The biaxial strain in the (10-10) plane at which the volume per atom of Li3N (P6_3/mmc) reaches 8.059 Å³, within 0.010 Å³, was determined by calculations with LDA in Quantum ESPRESSO. Calculations are restricted to the settings 0, +0.75, +1.5 and +2.25 %, and no others can be run.

At 0 %, the first run gave 7.968 Å³. Because the result so far was too low and stretching a crystal usually gives it more volume, +0.75 % was chosen next. It gave 8.060 Å³.

The tolerance is met by this value, so the search was concluded. From interpolation between the runs, about +0.742 % would be needed for exactly 8.059 Å³.